This section searches 10 aluminium vacancies for a defect formation energy of 5.08 eV, with a tolerance of 0.30 eV. Each candidate is calculated in turn with PET-OMat-S+D3(BJ) using UPET 0.3.1.

For each candidate, the outward shift of the neighbours is known from earlier calculations and is given below.

| candidate | crystal structure | defect | mean outward shift of neighbours (Å) |
|---|---|---|---|
| Al2O3 | R3m | Al vacancy (6-fold site), cell of 34 atoms | 0.234 |
| Al5GaN6 | P3m1 | Al vacancy (site 1 of 5), cell of 47 atoms | 0.187 |
| Al2InP3 | P3m1 | Al vacancy (site 2 of 2), cell of 23 atoms | −0.097 |
| LaYAl2O6 | R32 | Al vacancy, cell of 39 atoms | 0.114 |
| AlP | Pa-3 | Al vacancy, cell of 31 atoms | 0.053 |
| Al4SeS3 | P3m1 | Al vacancy (site 3 of 4), cell of 31 atoms | −0.646 |
| Al2GaInO6 | R3 | Al vacancy (site 2 of 2), cell of 39 atoms | 0.251 |
| Al3In2SbAs4 | R3m | Al vacancy (site 1 of 3), cell of 29 atoms | −0.265 |
| GaAlN2 | Pmc2_1 | Al vacancy, cell of 31 atoms | 0.178 |
| Al4GaP5 | Imm2 | Al vacancy (site 1 of 2), cell of 29 atoms | −0.177 |

Among aluminium vacancies, a larger outward shift of the neighbours mostly goes with a higher defect formation energy, according to earlier results. The search makes use of this.

1. The first candidate is the Al vacancy in Al2GaInO6, with a defect formation energy of 11.56 eV.
2. Because the result is too high, the Al vacancy in Al3In2SbAs4 is calculated next. Its outward shift of the neighbours of −0.265 Å is smaller, and it yields 3.46 eV.
3. The last two results, joined by a straight line, point to an outward shift of the neighbours of about −0.162 Å. The Al vacancy in Al4GaP5, with −0.177 Å, is the closest remaining candidate and gives 5.21 eV.

The crystal therefore meets the requirement, and no further candidate is examined.